## Finding the biaxial strain in the (010) plane that gives VS (Pnma) a chosen mean nearest-neighbour distance

This section describes a search: at which biaxial strain in the (010) plane does the mean nearest-neighbour distance of VS (Pnma) come to 2.2887 Å, within 0.0010 Å? The calculations were done with PBEsol, using VASP. For this question the available settings are -2.4, -1.6, -0.8 and 0 %. Intermediate values cannot be run.

The first run, at 0 %, gives 2.3051 Å.

The result so far is too high, and stretching a crystal usually moves its atoms apart. On that basis the search continues with -0.8 %, which returns 2.2971 Å.

Drawing a straight line through the last two results, we expect the target at about -1.64 %. The nearest setting we can use is -1.6 %, and it gives 2.2892 Å.

The result lies within the tolerance, which completes the search after three runs.